To identify a crystal with an ionisation energy of 5.47 eV (tolerance 0.07 eV) among 9 films with (11-20) faces, candidates were calculated sequentially with PBEsol in GPAW. The input structures were relaxed with LDA prior to this work. Values of band gap for each candidate, from earlier calculations, are listed below.

```
candidate,crystal structure,film,band gap (eV)
Na2YScF8(11-20),–,"8 Å, Sc at the surface",6.539
Al2AsP(11-20),P3m1,3.9 Å,2.058
Na2YSbF8(11-20),–,"8 Å, Sb at the surface",4.737
Ga2SbP(11-20),R3m,8.1 Å,0.869
InCuPI(11-20),R3m,6.2 Å,0.732
MnCdTe2(11-20),P-3m1,4.1 Å,0.464
ZnCdO2(11-20),R3m,8.3 Å,0.776
Cd2TeS(11-20),P3m1,8.6 Å,1.583
LiZnSb(11-20),P6_3mc,6.5 Å,0.277
```

Earlier results for films with (11-20) faces show that those with a larger band gap mostly have a higher ionisation energy. This guides the choice of candidates.

For Al2AsP(11-20), the first candidate, the calculated ionisation energy is 5.86 eV. Since the value is above the target, Cd2TeS(11-20) is chosen next for its smaller band gap of 1.583 eV. It yields 5.56 eV. Fitting a straight line to the last two points, the target corresponds to a band gap near 1.441 eV. Ga2SbP(11-20), at 0.869 eV, is the nearest candidate left and yields 4.80 eV. Search status: closed, no match. Expected band gap of the wanted crystal: 0.869 eV to 1.583 eV, as inferred from the completed runs and the search rule. Untried candidates in this interval: none. Closest result: Cd2TeS(11-20), with 5.56 eV.